Dependence of the mean nearest-neighbour distance of YPtSb (half-Heusler) on share of Y replaced by Sc

At which share of Y replaced by Sc does the mean nearest-neighbour distance of YPtSb (half-Heusler) come to 2.7332 Å, within 0.0020 Å? The question is addressed by calculations with PET-OMAD-S, carried out in UPET. Runs can be carried out at 0, 25, 50, 75 and 100 %, and at no other settings.

The search begins at 50 %, where the result is 2.7659 Å. Too high a value after one run leaves the direction open, so 100 % is tried next and gives 2.7330 Å.

In total two runs were needed, as this result falls within the tolerance. Between the runs, interpolation gives about 99.7 % as the setting for exactly 2.7332 Å.